Here we search among 12 films with (001) faces for an ionisation energy of 4.5 eV. A result within 0.1 eV counts as a match. We calculate the candidates one after another with PBE in Quantum ESPRESSO. The following table gives one value per candidate: its mean nearest-neighbour distance, as found in earlier calculations.

```
candidate       crystal structure                    film  mean nearest-neighbour distance (Å)
HfTiO4(001)                  C2/m                  13.1 Å                                 1.91
HfO2(001)                I4_1/amd                  10.6 Å                                 2.07
MgTi2O5(001)                 Cmcm                  15.2 Å                                 1.87
CdSb(001)                    Pbca                   8.7 Å                                 2.83
SiGeO4(001)                P2_1/c                   7.1 Å                                 1.71
ZnSn2O5(001)                 Cmcm                   5.2 Å                                 1.98
BaAgO2(001)                     –  9 Å, Ba at the surface                                 2.21
SnS2(001)                   Fd-3m                   5.3 Å                                 2.50
LaNbO4(001)                I4_1/a                   8.8 Å                                 1.96
GeO2(001)                    Pa-3                   4.8 Å                                 1.84
ScAlO3(001)                  C2/m                   5.8 Å                                 1.82
Lu2Sc2SO5(001)                  –  12 Å, S at the surface                                 2.16
```

Earlier calculations on films with (001) faces show a trend that guides our choice: crystals of this kind with a larger mean nearest-neighbour distance mostly have a lower ionisation energy. We start with HfTiO4(001), whose ionisation energy comes out as 6.7 eV. To bring the value down, a crystal with a larger mean nearest-neighbour distance is needed. SnS2(001), with a mean nearest-neighbour distance of 2.50 Å, gives 5.9 eV. Since the value exceeds the target, the next candidate should have a larger mean nearest-neighbour distance. The calculation for CdSb(001), whose mean nearest-neighbour distance is 2.83 Å, gives 4.5 eV. This falls within the tolerance, so the search is complete after three runs, and this crystal is our answer.